Target: a density of 3.0 g/cm³, within 0.2 g/cm³, among 8 crystals of space group P2_1. Each candidate is calculated in turn with SevenNet-l3i5 in SevenNet 0.13.0.

The mean atomic mass of every candidate is already known and is listed below.

```json
[
  {"candidate": "MgZnSi2N4", "mean atomic mass (u)": 25},
  {"candidate": "Ni2SbPS2", "mean atomic mass (u)": 56},
  {"candidate": "MnFeGe2", "mean atomic mass (u)": 64},
  {"candidate": "LiFeP2O7", "mean atomic mass (u)": 22},
  {"candidate": "NiRuSiGe", "mean atomic mass (u)": 65},
  {"candidate": "PdRuSiGe", "mean atomic mass (u)": 77},
  {"candidate": "CoPdGe2", "mean atomic mass (u)": 78},
  {"candidate": "ZrSiO4", "mean atomic mass (u)": 31}
]
```

Guided by earlier results for crystals of space group P2_1, where a higher mean atomic mass mostly came with a higher density, the search picks candidates accordingly.

Starting with ZrSiO4 gives a density of 4.9 g/cm³.

Too high. Moving to a lower mean atomic mass, the next candidate is LiFeP2O7 (22 u), which gives 2.9 g/cm³.

This is the crystal the search was looking for, so it ends here.